### Finding the biaxial strain in the (010) plane that gives MnZnTe2 (P4/mmm) a set density

The biaxial strain in the (010) plane is sought at which the density of MnZnTe2 (P4/mmm) comes to 6.87 g/cm³ (tolerance 0.01 g/cm³). Method: PBEsol in GPAW 26.7.0. Runs can be made at 0, +0.75, +1.5 and +2.25 % only.

First, at 0 %, the result is 6.96 g/cm³. Value too high. Since stretching a crystal usually lowers its density, next: +0.75 %, giving 6.89 g/cm³. Going on in the same direction, the run at +1.5 % gives 6.83 g/cm³. Between neighbouring settings +0.75 % and +1.5 % the result passes 6.87 g/cm³ without coming within the tolerance. Best: +0.75 %, 6.89 g/cm³. Interpolated estimate: about +1.00 %.